The aim here is to find which of 8 crystals of space group P4/mmm that contain selenium has a Debye temperature of 217.2 K within 6.0 K, calculating the Debye temperature with PET-OMAD-S in UPET 0.3.1 for one candidate at a time. For each candidate, the volume per atom is already known from previous calculations and is shown below.

```
candidate,volume per atom (Å³)
Ba2TeSe,38.77
Cd3SnSe4,23.25
GeSnTeSe,26.46
Mg2SeS,18.82
ZnPtTeSe,20.02
Ba2SeS,33.64
Ca2SeS,23.80
Sr2SeS,28.23
```

Among crystals of space group P4/mmm that contain selenium, a larger volume per atom has mostly gone along with a lower Debye temperature in earlier results, which served as a guide in this search.

The search begins with Mg2SeS, which gives a Debye temperature of 452.2 K.

Since the result lies above the target, the next candidate has a larger volume per atom. It is Ba2TeSe, at 38.77 Å³, and it gives 183.4 K.

The value is too low, which points to a crystal with a smaller volume per atom, and Ba2SeS, whose volume per atom is 33.64 Å³, yields 221.1 K.

The value is close enough to 217.2 K to identify this crystal as the one sought, after three runs.